Among 12 crystals that contain bismuth, the workflow searches for one with a band gap of 2.59 eV within 0.10 eV. The band gap is obtained from G0W0@PBE calculations in VASP, one candidate at a time. The calculations start from structures that were relaxed earlier with PBE+D3(BJ).

For all candidates, the mean atomic mass is available before the search begins. The values are as follows.

| candidate | structure | mean atomic mass (u) |
|---|---|---|
| ScBiTe2Se | R3m | 118 |
| Bi2S3 | R-3m | 103 |
| ScBiTe2S | R3m | 108 |
| BiIO | P4/nmm | 117 |
| Bi2Te2O | P4/nmm | 138 |
| BiBrO | P4/nmm | 102 |
| BiClO | P4/nmm | 87 |
| Bi2S2BrCl | Pmn2_1 | 100 |
| BiSbTe3 | R3m | 143 |
| BiSb3Te2Se4 | Pm | 115 |
| BiSbI3Cl3 | P3 | 102 |
| BiSbTeSe2 | P2/m | 123 |

The choice of candidates is guided by earlier results for crystals that contain bismuth: there, a higher mean atomic mass mostly comes with a smaller band gap. For the first candidate, Bi2Te2O, the calculation gives 0.92 eV. Since the value is too low, a candidate with a lower mean atomic mass is chosen next. This is BiSb3Te2Se4, whose mean atomic mass is 115 u, and its result is 0.42 eV. The calculation for BiSb3Te2Se4 did not follow the rule of thumb and moved away from the target. This means the mean atomic mass does not account for everything, and further candidates are tried. Since the value is too low, a candidate with a lower mean atomic mass is chosen next. This is BiClO, whose mean atomic mass is 87 u, and its result is 3.56 eV. The last two results, joined by a straight line, meet the target at a mean atomic mass of about 96 u. Of the remaining crystals, Bi2S2BrCl (100 u) is closest. It gives 2.57 eV. That meets the target of 2.59 eV within the tolerance, and the search stops after four runs.